For CoNi2Si6 (P-3m1), we search for the biaxial strain in the (0001) plane that gives a mean nearest-neighbour distance of 2.322 Å, within 0.001 Å. Each run uses PBE in VASP 6.6.1. Only -1.5, -0.75, 0, +0.75 and +1.5 % are available as settings for the runs.

At 0 %, the first calculation yields 2.314 Å. With the value too low, we turn to +0.75 %, because stretching a crystal usually moves its atoms apart. This run gives 2.322 Å. With this result inside the tolerance, the search is complete.